### Searching crystals that contain indium for a wanted band gap

Our aim was to find a candidate among 10 crystals that contain indium with a band gap within 0.1 eV of 2.8 eV. The calculations were done one crystal at a time in Quantum ESPRESSO with PBE. For the crystal structures we relied on a previous relaxation done with LDA. To guide the search, the table shows the known mean atomic mass of each candidate.

```
candidate	structure	mean atomic mass (u)
Ga2InN3	P3m1	49.4
GaIn2AsP2	P-3m1	72.7
InAlN2	P3m1	42.5
ScGaInN3	P2_1	45.3
InGeBiS4	I-4m2	75.0
Sc2AlInN4	P2/m	36.0
Ga5InBi3As3	P3m1	109.6
Al3InN4	Pmmm	31.5
Al3InN4	Pm-3m	31.5
ZrInIr4	F-43m	162.5
```

Our choice was guided by earlier results for crystals that contain indium, where those with a higher mean atomic mass mostly have a smaller band gap.

First we calculated Sc2AlInN4: 1.4 eV. This is too low, so next we tried a crystal with a lower mean atomic mass: Al3InN4 (Pmmm), whose mean atomic mass is 31.5 u. It gives 2.8 eV. That is close enough, so this is the one.